**Selecting from crystals that contain silicon by density**

Among 11 crystals that contain silicon, a crystal with a density of 6.20 g/cm³, within 0.20 g/cm³, was sought. Candidates were calculated one after another with PBE in CP2K.

The mean atomic mass of each candidate was already known and is listed in the following table.

```
candidate              mean atomic mass (u)
CoIrRuSi6 (Imm2)                         58
ZrHfSi2 (P2_1/m)                         81
Au2SiS3 (Cc)                             86
SiGeO4 (P-42_1m)                         27
Co3PdSi3Ge (Pm)                          55
Co2Ni3Si10 (I4/mmm)                      38
NiPtSi2 (Pmn2_1)                         77
TiSiO4 (Pmc2_1)                          23
PdIrSi2 (Pmc2_1)                         89
Si3C2 (R3m)                              22
Lu2TaNbSi4O16 (P-4m2)                    41
```

In selecting candidates, I relied on the trend found earlier for crystals that contain silicon: those with a higher mean atomic mass mostly showed a higher density. For the first candidate, TiSiO4, the calculation gave a density of 2.02 g/cm³. The result was too low. A candidate with a higher mean atomic mass was therefore chosen, NiPtSi2 at 77 u, and it gave 9.25 g/cm³. A straight line through the last two results placed the target at a mean atomic mass of about 54 u. Of the remaining candidates, Co3PdSi3Ge came nearest, with 55 u, and gave 7.04 g/cm³. The last two results, joined by a straight line, pointed to a mean atomic mass of about 47 u. The nearest remaining candidate, Lu2TaNbSi4O16 with 41 u, gave 6.19 g/cm³. With this result the crystal being looked for had been found, after four runs.